This search identifies, among 9 crystals of space group Pmmm that contain sulfur, a crystal whose density of states near the Fermi level equals 0.30 states/eV per atom within 0.02 states/eV per atom, calculating one candidate at a time (PBE, VASP 6.6.1). The mean atomic mass, already known, is listed for each candidate:

| candidate | mean atomic mass (u) |
|---|---|
| CuPbSO | 79.70 |
| Hg2Sn2TeS3 | 107.80 |
| Cd3CS | 76.26 |
| CaPdSO | 48.64 |
| SrNiSO | 48.59 |
| SrMnSO | 47.65 |
| Cd4Se3S | 89.83 |
| CaFeSO | 36.00 |
| NiS3 | 38.72 |

For crystals of space group Pmmm that contain sulfur, earlier results link a higher mean atomic mass mostly to a lower density of states near the Fermi level. This guides the selection.

1. The calculation begins with SrNiSO and yields 0.75 states/eV per atom.
2. This is too high, so a crystal with a higher mean atomic mass follows: Hg2Sn2TeS3 (107.80 u), giving 0.31 states/eV per atom.

This is the crystal sought, found after two runs.